Finding a chosen mean nearest-neighbour distance in one of the crystals of three elements

The task is to find a crystal with a mean nearest-neighbour distance of 3.1448 Å, within 0.0300 Å, among 10 crystals of three elements. Calculations run one by one with LDA in CP2K 2026.2. Candidates and their known mean atomic mass:

| candidate | structure | mean atomic mass (u) |
|---|---|---|
| LaCdHg2 | Heusler | 163 |
| Pb2TeSe | P4/mmm | 155 |
| InSb3Te6 | R3m | 125 |
| AlB5P6 | Amm2 | 22 |
| Bi4TeSe3 | R-3m | 150 |
| ZnCd7S8 | P3m1 | 69 |
| Zr2Te3Se | P3m1 | 107 |
| AlSbAs2 | P-4m2 | 75 |
| GaIn2P3 | Cm | 65 |
| Si4Ge5Sn | I-4m2 | 59 |

Among crystals of three elements, a higher mean atomic mass mostly goes with a larger mean nearest-neighbour distance. This is known from earlier results. The search uses it to pick candidates. AlB5P6 is calculated first. It gives 1.8711 Å. The value is too low, so the search moves to a higher mean atomic mass. Pb2TeSe has 155 u, and its result is 3.0918 Å. Linear estimate: mean atomic mass about 161 u. Closest left: LaCdHg2, at 163 u. Value: 3.1355 Å. This is the crystal that was looked for. The search ends here.